### How the minimum direct gap of PtS (P4_2/mmc) depends on strain along [001] under uniaxial stress

The target is a minimum direct gap of 0.42 eV for PtS (P4_2/mmc), within 0.02 eV. I varied the strain along [001] under uniaxial stress and calculated each setting with PBEsol in Quantum ESPRESSO. I can only run it at -1.5, 0, +1.5 and +3 %.

Starting at 0 %, I got 0.52 eV. This is too high. I needed a second point to see the direction. At −1.5 % I get 0.62 eV. The linear estimate from the last two runs is about +1.5 %. I used +1.5 %, the closest setting, and got 0.42 eV. This one is within the tolerance. The search is finished.

This table gives each run in the order I made it.

| strain (%) | minimum direct gap (eV) |
|---|---|
| 0 | 0.52 |
| −1.5 | 0.62 |
| 1.5 | 0.42 |